Here we search for the biaxial strain in the (001) plane that gives NaMgAs (P4/nmm) a minimum direct gap of 1.688 eV, within 0.008 eV, using HSE06@PBE in GPAW. All structures had first been relaxed with a separate method, PBEsol. Keep in mind that runs can be done at -2, -1, 0, +1 and +2 % and nowhere in between.

At −2 %, the first result is 1.809 eV. The first result, taken at an end of the range, was too high. That leaves settings on one side only, so we go on with 0 %, which yields 1.745 eV. A straight line through the last two runs reaches the target at about +1.8 %. The nearest available setting is +2 %, which gives 1.671 eV. The runs at 0 % and +2 % lie on either side of the target, so we go to +1 % between them and get 1.709 eV. The target of 1.688 eV lies between the results for +1 % and +2 %, yet both miss the tolerance. We therefore report +2 %, the closer one, with 1.671 eV. Drawing a line between the two results, we would reach the target near +1.6 %.